Task: set the biaxial strain in the (001) plane so that the volume per atom of TiPdSi2 (Pmn2_1) is 13.92 Å³, within 0.03 Å³. Method: PET-OMat-S. Program: UPET. Only the settings -4.5, -3, -1.5 and 0 % can be computed.

The first run, at 0 %, gives 14.54 Å³.

The value so far is too high. Since stretching a crystal usually gives it more volume, the next setting is -1.5 %. It gives 14.30 Å³.

The last two runs define a straight line. It meets the target near -3.9 %. The closest setting is -4.5 %, which gives 13.92 Å³.

The target 13.92 Å³ is met within the tolerance. The search ends here.